This section determines the strain along [1-100] under uniaxial stress at which the density of Ru (hcp) reaches 12.438 g/cm³, within 0.010 g/cm³, using PBEsol calculations in VASP. Calculations are available only at the settings 0, +1.2, +2.4 and +3.6 %.

The search begins at +3.6 %, where the result is 12.356 g/cm³. It is known that stretching a crystal usually lowers its density. As the result so far is too low, the search moves to +1.2 %, where the value is 12.523 g/cm³. By a linear estimate through the last two points, the target lies at about +2.4 %. The next run therefore uses +2.4 % and gives 12.440 g/cm³. The target of 12.438 g/cm³ is thereby met within the tolerance, and the search ends after three runs.